We search 14 crystals that contain antimony for a band gap of 1.582 eV, within 0.050 eV, and calculate the band gap for one candidate at a time with PBE0 in VASP. The crystal structures come from an earlier relaxation with r2SCAN. We already know the mean atomic mass of all candidates, as the following table shows.

| candidate | mean atomic mass (u) |
|---|---|
| Al2Ga6In4Sb9As3 (Cm) | 93.84 |
| AlIn4Sb3P2 (Imm2) | 91.35 |
| AgSbS2 (C2/c) | 73.44 |
| Al4InSb5 (R3m) | 83.15 |
| AlIn5Sb6 (Cm) | 110.97 |
| ZnSiSbAs (I2_12_12_1) | 72.54 |
| ScAg2SbS4 (P2/m) | 63.84 |
| GaIn5Sb6 (P-4m2) | 114.53 |
| Al3InSb4 (P-43m) | 85.35 |
| LaAg2SbSe2O2 (P4mm) | 83.29 |
| AlGa6In5Sb9As3 (Cm) | 97.50 |
| MgSiSbAs (I2_12_12_1) | 62.27 |
| AlGa2InSb4 (P3m1) | 96.04 |
| GaInSb2 (R3m) | 107.02 |

Earlier results show a trend for crystals that contain antimony. When their mean atomic mass is higher, their band gap is mostly smaller, so I let this guide the choice.

We start with GaIn5Sb6, whose band gap comes out at 0.932 eV. With the result below the target, we turn to a lower mean atomic mass. The candidate AlGa2InSb4 has a mean atomic mass of 96.04 u and gives 1.200 eV. A straight line through the last two results places the target at a mean atomic mass of about 69.68 u. Of the remaining candidates, ZnSiSbAs comes closest (72.54 u), and it gives 1.629 eV. That is close enough to 1.582 eV, and the search ends with this crystal.